The task is to find the biaxial strain in the (100) plane that puts the volume per atom of SrAl4 (I4/mmm) at 22.49 Å³, with a tolerance of 0.04 Å³. We calculate with r2SCAN, using VASP 6.6.1. The available settings are -0.8, 0, +0.8 and +1.6 %. There are no runs at any other setting.

The first calculation, at 0 %, yields 22.19 Å³. Current value: too low. The physics says that stretching a crystal usually gives it more volume, so the next setting is +0.8 %, and it yields 22.39 Å³. The last step helped but fell short, so +1.6 % next. It gives 22.61 Å³. So the target of 22.49 Å³ is bracketed by the neighbours +0.8 % and +1.6 %, yet both fall outside the tolerance. That ends the search with no setting found. +0.8 % is closest, giving 22.39 Å³. On a straight line between the two, the target would sit at about +1.16 %.

All runs so far, in the sequence in which they were made, are collected below.

| strain (%) | volume per atom (Å³) |
|---|---|
| 0 | 22.19 |
| 0.8 | 22.39 |
| 1.6 | 22.61 |